The following question is considered: which of 14 lithium-doped crystals has a substitution energy of -2.459 eV, within 0.100 eV? The substitution energy is obtained with PET-OMat-S in UPET, one candidate after another.

From earlier calculations, the change in volume per atom is known for each of the candidates. The table below gives these values.

| candidate | crystal structure | defect | change in volume (%) |
|---|---|---|---|
| ZnAlGaO4 | Imma | Li-doped, cell of 28 atoms | -0.2 |
| Mg3ZnO4 | Pm-3m | Li-doped, cell of 64 atoms | -0.1 |
| Pd2Pt3 | C2/m | Li-doped, cell of 30 atoms | -0.7 |
| HgCdTe2 | P-4m2 | Li-doped, cell of 32 atoms | -1.2 |
| CaCdAu2 | Heusler | Li-doped, cell of 32 atoms | 0.1 |
| SnF2 | P4_12_12 | Li-doped, cell of 24 atoms | -7.1 |
| ZnAl4Cu | I422 | Li-doped, cell of 24 atoms | 0.9 |
| Be3Te2S | Cc | Li-doped, cell of 36 atoms | 1.3 |
| In2Au | antifluorite | Li-doped, cell of 24 atoms | 1.3 |
| WSi2 | I4/mmm | Li-doped, cell of 27 atoms | 0.1 |
| Cu2GeO4 | I4_1/amd | Li-doped, cell of 28 atoms | -2.8 |
| CdSiO3 | R32 | Li-doped, cell of 40 atoms | -1.3 |
| AgAu3 | Cu3Au type | Li-doped, cell of 32 atoms | -0.8 |
| ZnAg2 | I4/mmm | Li-doped, cell of 27 atoms | -0.2 |

Earlier results for lithium-doped crystals show that those with a larger change in volume per atom mostly have a higher substitution energy. This is used to guide the choice of candidates.

The search begins with Li-doped WSi2, and its substitution energy is found to be 1.098 eV. A crystal with a smaller change in volume per atom is needed because the last value is too high. The choice falls on Li-doped Cu2GeO4 (change in volume per atom -2.8 %), which gives -2.437 eV. With this, the crystal that was sought has been found.